The strain along [111] under uniaxial stress that gives Fe (bcc) a chosen volume per atom

At which strain along [111] under uniaxial stress does the volume per atom of Fe (bcc) reach 11.328 Å³? A deviation of 0.009 Å³ is allowed. The runs use PET-OMat-S in UPET. The settings at which a calculation may be performed are restricted to -2.4, -1.6, -0.8 and 0 %.

At 0 %, the first run yields 11.388 Å³. So far the result was too high. It is known that stretching a crystal usually gives it more volume. That pointed to -1.6 % as the next setting. The run gave 11.269 Å³.

The last two runs give a straight line. That line hits the target at roughly -0.81 %. So the next run is at -0.8 %. It yields 11.330 Å³. This is within the tolerance. The search ends here.